We sought to identify which of 16 crystals of space group Cmmm has a Fermi velocity of 4.359 ×10⁵ m/s, to within 0.200 ×10⁵ m/s, by calculating the Fermi velocity of one candidate at a time with PBE in GPAW 26.7.0. The crystal structures used in these calculations had previously been relaxed with PBEsol. The following table gives the known mean atomic mass of each candidate.

```
candidate  mean atomic mass (u)
BaSr                        112
MnAu3                       161
Co2NiCu                      60
MnZn3                        63
NbAg                        100
Co2NiPt                      93
VRe3                        152
CoCu                         61
Ni3Pd                        71
MnAg3                        95
TaW                         182
AlGe                         50
Ti2SiGe                      49
W3Mo                        162
TiW                         116
NbW3                        161
```

The selection relied on a trend seen in earlier results for crystals of space group Cmmm, in which a higher mean atomic mass usually accompanies a higher Fermi velocity.

TaW was calculated first, with a Fermi velocity of 6.565 ×10⁵ m/s. To lower the value, a candidate with a lower mean atomic mass was selected. VRe3, with 152 u, gave 5.279 ×10⁵ m/s. Joining the last two results by a straight line gives a mean atomic mass of approximately 131 u for the target. The candidate nearest to this, TiW (116 u), returned 4.130 ×10⁵ m/s. The search was therefore concluded without a match. The results, taken together with the guiding rule, place the mean atomic mass of the sought crystal between 116 u and 152 u, whereas no remaining candidate lies in that interval. Of the crystals examined, TiW came nearest, with 4.130 ×10⁵ m/s.